This search goes through 13 point defects in crystals that contain tungsten one at a time, calculating the substitution energy with MACE-MPA-0 in MACE, until one reaches 3.5 eV within 0.1 eV. The table gives the change in volume per atom of each candidate, taken from earlier calculations.

```
candidate  crystal structure                      defect  change in volume (%)
W4Si7Ge                 Amm2  In-doped, cell of 36 atoms                  1.46
PtRhW6                P4/mmm  Ga-doped, cell of 32 atoms                  0.01
WMoSi2Ge2               P4mm  Nb-doped, cell of 24 atoms                  0.53
WP2                   Cmc2_1   S-doped, cell of 36 atoms                  0.08
W3MoSi8                 P2/m  Hf-doped, cell of 24 atoms                  1.55
WMoSi3Ge                P4mm  Nb-doped, cell of 24 atoms                  0.94
W2Mo3Si3                Ibam  Ge-doped, cell of 32 atoms                  0.53
TiWN2                  P-6m2  Mn-doped, cell of 36 atoms                 −0.97
CoWP                    Pnma  Mn-doped, cell of 24 atoms                 −0.12
W                        bcc  Ce-doped, cell of 32 atoms                  1.68
WSiC2                   P3m1   N-doped, cell of 36 atoms                 −1.24
WSiGe                   I4mm  Sb-doped, cell of 27 atoms                  1.62
W4MoN5                 P-6m2  Bi-doped, cell of 40 atoms                  9.62
```

Earlier results for point defects in crystals that contain tungsten suggest that the substitution energy is mostly higher where the change in volume per atom is larger, and the search uses this as a guide. Starting with N-doped WSiC2, we obtain −1.6 eV. The result is below the target, so we moved to Bi-doped W4MoN5, whose change in volume per atom is larger at 9.62 %. It gives 3.5 eV. This meets the target of 3.5 eV, so it is the crystal in question.